We look for the biaxial strain in the (001) plane at which Co2NiSi6 (I4/mmm) has a density of 4.98 g/cm³. A difference of 0.01 g/cm³ is allowed. The runs use PET-OMat-S in UPET. The available settings are -2.4, -1.2, 0, +1.2 and +2.4 %. Runs at any other setting are not possible.

At 0 %, the first run gives 4.94 g/cm³. The last run gives a value that is too low. The next setting follows from the fact that stretching a crystal usually lowers its density. It is -1.2 %, and it gives 4.98 g/cm³. This meets the target. The search is over after two runs.